We wish to determine the pressure for which Cs2CaSnBr6 (P4/mmm) has a band gap of 1.09 eV, allowing a tolerance of 0.02 eV. Each trial is a calculation with rev-vdW-DF2, carried out in CP2K 2026.2. The search is restricted to the settings at which runs can be performed, namely 0, 0.5, 1 and 2 GPa.

At 0 GPa, the initial run gives 1.26 eV. The first run was made at the extreme setting, and the value obtained is too high. Only settings on one side remain, so 0.5 GPa is taken next. It gives 1.18 eV. From a linear estimate based on the last two runs, the target should be reached at about 1.06 GPa. The run at 1 GPa, the nearest possible setting, gives 1.10 eV. This lies within the tolerance of the target, and the search ends here after three runs.

For reference, the table below lists every run described above, in the order in which it was made.

\begin{tabular}{lr}
\hline
pressure (GPa) & band gap (eV) \\
\hline
0 & 1.26 \\
0.5 & 1.18 \\
1 & 1.10 \\
\hline
\end{tabular}